Selecting one of the crystals of four elements by its elastic constant C13

To find an elastic constant C13 of 26 GPa, within 3 GPa, among 10 crystals of four elements, I ran PBE calculations in the unnamed plane-wave code for one candidate after another.

For each candidate, the formation energy from earlier calculations is as follows.

| candidate | structure | formation energy (eV/atom) |
|---|---|---|
| BaHfAl2O6 | P4/mmm | −2.814 |
| TiZnCS | R3m | −0.154 |
| TaAu3Se3S | R3m | −0.354 |
| Mg6Te2SeS3 | P31m | −1.180 |
| Li2NbBiO6 | R-3 | −1.857 |
| Mg2HfSiO6 | R3 | −2.851 |
| HfAl2SnO6 | P4/mmm | −2.405 |
| AlIn2Sb2P | P3m1 | −0.142 |
| LuSc2AlO6 | R3 | −3.306 |
| CdHg2Te2Se | P3m1 | −0.292 |

For crystals of four elements, previous results indicate that the formation energy and the elastic constant C13 tend to move in opposite directions: where the formation energy is higher, the elastic constant C13 is mostly lower. This informs the order of candidates. The calculation for Mg2HfSiO6, the first candidate, gives 65 GPa. Since the result is above the target, I chose a crystal with a higher formation energy, namely Li2NbBiO6 (−1.857 eV/atom), which gave 84 GPa. Contrary to the expected trend, Li2NbBiO6 took the result further from the target. The formation energy alone does not decide the outcome. Since the result is above the target, I chose a crystal with a higher formation energy, namely AlIn2Sb2P (−0.142 eV/atom), which gave 25 GPa. That matches the target of 26 GPa, so this crystal is the one looked for.